Finding the biaxial strain in the (010) plane that gives ZrSnO4 (Cmmm) the right minimum optical phonon frequency

The question is which biaxial strain in the (010) plane gives ZrSnO4 (Cmmm) a minimum optical phonon frequency of 140 cm⁻¹, within a tolerance of 3 cm⁻¹. Each step is a calculation with rigid-ion Morse, carried out in LAMMPS. Because runs can only be performed at -3, -2, -1 and 0 %, the question comes down to choosing among these settings.

To begin with, a run at -3 % gives 109 cm⁻¹. Since the opening run was already at an extreme setting and fell short, the search could only move in one direction from there. It turned next to -2 %, which yields 130 cm⁻¹. Heading the right way but not yet far enough, the search pushes on to -1 %, where the result is 146 cm⁻¹. In the end no setting hits the mark. The neighbouring settings -2 % and -1 % give results that bracket the target of 140 cm⁻¹, yet neither falls within the tolerance. The closer of the two is -1 %, at 146 cm⁻¹, and a straight line between the two results would reach the target at roughly -1.4 %.